We search 15 crystals of space group C2/c for a minimum direct gap of 0.69 eV, within 0.10 eV, calculating one candidate after another with PBE as implemented in CP2K 2026.2. The crystal structures had been relaxed beforehand with PBEsol. The mean atomic mass is already known for each candidate and is listed below.

| candidate | mean atomic mass (u) |
|---|---|
| YTaO4 | 55.64 |
| MgSiO3 | 20.08 |
| KFeSe2 | 63.22 |
| LiVO3 | 21.18 |
| NaLiV2O6 | 22.78 |
| KFeTe2 | 87.54 |
| CaZnSi2O6 | 25.76 |
| Ba2TeO5 | 60.28 |
| SrAl4O7 | 25.63 |
| Pb2TeS5 | 87.79 |
| LiSbO2 | 40.17 |
| Y2GeO5 | 41.30 |
| Cu2GeO2 | 46.34 |
| Zn2Te3O8 | 49.35 |
| KNaTiO3 | 26.33 |

Earlier work on crystals of space group C2/c suggests a helpful rule for them: where the mean atomic mass is higher, the minimum direct gap is mostly smaller. This guides the choice. First up is NaLiV2O6, which gives 3.17 eV. The last result is too high, which points to a crystal with a higher mean atomic mass. For Ba2TeO5, with 60.28 u, we get 2.44 eV. That is too high, so we turn to a crystal with a higher mean atomic mass: KFeTe2, whose mean atomic mass is 87.54 u. It gives 0.38 eV. That is too low, so we turn to a crystal with a lower mean atomic mass: KFeSe2, whose mean atomic mass is 63.22 u. It gives 0.67 eV. This crystal fits the target of 0.69 eV, which ends the search.